### A search among crystals of space group Cm that contain sulfur for a prescribed Young's modulus

This study searches 11 crystals of space group Cm that contain sulfur for a Young's modulus of 45.79 GPa within 1.00 GPa. Each candidate is evaluated in turn with PET-OMat-S+D3(BJ) as implemented in UPET 0.3.1.

The table below gives the formation energy of each candidate, taken from previous calculations.

\begin{tabular}{lr}
\hline
candidate & formation energy (eV/atom) \\
\hline
Mo3TeSeS4 & -0.832 \\
In3Se2S & -0.526 \\
HfPt2Se5S & -0.704 \\
Ga8TeSe6S & -0.534 \\
Ga3InS4 & -0.675 \\
Sc2Sb2Te3S3 & -0.922 \\
BiSbTeSeS & -0.277 \\
Ga3Se2S & -0.607 \\
Hf2Se3S & -1.430 \\
Al3Se2S & -0.734 \\
GeSn2Se5S & -0.320 \\
\hline
\end{tabular}

In the case of crystals of space group Cm that contain sulfur, earlier work shows that a higher formation energy is largely associated with a lower Young's modulus, and the search is steered accordingly.

The initial calculation, for BiSbTeSeS, returns a Young's modulus of 40.68 GPa.

With the value too low, a lower formation energy is sought, and GeSn2Se5S (-0.320 eV/atom) is selected. It returns 41.73 GPa.

Since the result lies below the target, the next candidate should have a lower formation energy. The choice is Ga8TeSe6S (-0.534 eV/atom), giving 45.55 GPa.

The target is reproduced within the tolerance, and this crystal is accordingly selected.